The goal is the thickness of a film with (11-20) faces at which Sc2O3 (R3m) has an electron affinity of 1.904 eV, to within 0.006 eV. Each run uses PW91 in SIESTA. Before these calculations, each structure was relaxed with PBEsol. Only 5.1, 6.8, 8.5 and 10.2 Å are open to calculation.

The first setting tried is 8.5 Å. It yields 1.066 eV. The value is too low, and one point gives no direction. A second run at 5.1 Å gives 1.907 eV. That is within the tolerance, so no further run is needed. Total: two runs.